Calculations with r2SCAN, carried out in VASP, were used to determine the biaxial strain in the (100) plane at which the density of BaLi4MgSi2 (Pmm2) equals 2.49 g/cm³ within 0.01 g/cm³. Calculations are available only at the following settings: -3.6, -2.4, -1.2 and 0 %.

The run at 0 %, the first of the series, gives 2.42 g/cm³. As stretching a crystal usually lowers its density, and the value obtained so far was too low, the search continued with −1.2 %. The result was 2.46 g/cm³.

On a straight line through the last two results, the target lies at approximately −2.1 %. At −2.4 %, the closest available setting, the value is 2.51 g/cm³. No setting meets the tolerance. The target of 2.49 g/cm³ lies between the results for the neighbouring settings −2.4 % and −1.2 %, but neither is close enough. The closer of the two is −2.4 %, with 2.51 g/cm³. A straight line between the two results reaches the target at about −1.9 %.